# Crystals that contain zirconium with a desired shear modulus

Which of 10 crystals that contain zirconium has a shear modulus of 151.8 GPa, within 4.0 GPa? We calculate the shear modulus one candidate at a time with PET-OMAD-S in UPET.

From earlier calculations, the candidates have the following formation energies:

| candidate | formation energy (eV/atom) |
|---|---|
| ZrHfTi2N4 (Cmmm) | -1.91 |
| ZrHfV2Re2 (Imm2) | -0.33 |
| ZrNb3C4 (Pm-3m) | -0.72 |
| ZrSiGeC (P3m1) | -0.11 |
| MgScZr6Si8 (C2) | -0.87 |
| ZrW2MoN4 (P3m1) | -0.72 |
| ZrTaMoSi6 (P2) | -0.58 |
| ZrTiNbN3 (Imm2) | -1.69 |
| SrZrB4C4 (P4/m) | -0.29 |
| ZrHfPd2Si4 (Pm) | -0.58 |

The choice is guided by earlier results for crystals that contain zirconium: those with a higher formation energy mostly have a lower shear modulus. ZrTiNbN3 is tried first, with a shear modulus of 133.3 GPa. To raise the result, the next candidate has a lower formation energy: ZrHfTi2N4 at -1.91 eV/atom, yielding 151.4 GPa. The search stops here: this is the crystal sought.